Which of 14 films that contain germanium has a minimum direct gap of 4.096 eV, within 0.100 eV? We calculate the minimum direct gap for one candidate at a time with PBEsol in Quantum ESPRESSO.

Each candidate's mean nearest-neighbour distance, taken from earlier calculations:

\begin{tabular}{lrrr}
\hline
candidate & crystal structure & film & mean nearest-neighbour distance (Å) \\
\hline
Si5Ge4C(11-20) & R3m & 3.8 Å & 2.193 \\
TiGeO4(100) & Imm2 & 5.6 Å & 1.761 \\
Hf3Ge2O10(001) & – & 8 Å, Ge at the surface & 1.889 \\
ZnGeO3(11-20) & R3c & 7.5 Å & 1.840 \\
Sc2GeTe2Se2(010) & Imm2 & 5.7 Å & 2.655 \\
ZnGeN2(100) & Pna2\_1 & 8.2 Å & 1.834 \\
GePb4Te4Se(11-20) & R3m & 4.4 Å & 2.880 \\
SnGeSiC(11-20) & P3m1 & 3.7 Å & 1.992 \\
TiSiGeC(11-20) & P3m1 & 5.4 Å & 2.010 \\
Al2SiGeO7(010) & Cm & 11.8 Å & 1.716 \\
GeSnO4(001) & P2\_1/c & 7.4 Å & 1.884 \\
Sc2GeTe3Se(100) & Imm2 & 11.4 Å & 2.676 \\
Si2GeN4(001) & P2\_1/m & 13.6 Å & 1.741 \\
SiGeN2O(010) & Cc & 8.5 Å & 1.685 \\
\hline
\end{tabular}

Earlier results on films that contain germanium show mean nearest-neighbour distance and minimum direct gap moving in opposite directions in most cases. So a larger mean nearest-neighbour distance points to a smaller minimum direct gap. Starting with GePb4Te4Se(11-20), we obtain 0.973 eV. That is too low. So we take a crystal with a smaller mean nearest-neighbour distance: TiGeO4(100), at 1.761 Å. It gives 4.036 eV. The target was 4.096 eV, and this crystal meets it. We stop after two runs.